Which pressure gives In3Ni2 (P-3m1) the lattice parameter c we want?

Using PBEsol in GPAW, I look for the pressure at which the lattice parameter c of In3Ni2 (P-3m1) equals 5.231 Å, within 0.008 Å. Runs are available at 0, 4, 8 and 16 GPa and at no other setting.

I start at 0 GPa and get 5.277 Å. With the value too high, I look at what we know: pressure usually shortens the lattice parameters. This points me to 8 GPa, and that run gives 5.183 Å. The linear estimate from the last two runs is about 3.9 GPa. I use 4 GPa, the nearest available setting, which gives 5.227 Å. At 4 GPa I get 5.227 Å, which meets the target of 5.231 Å. The search took three runs.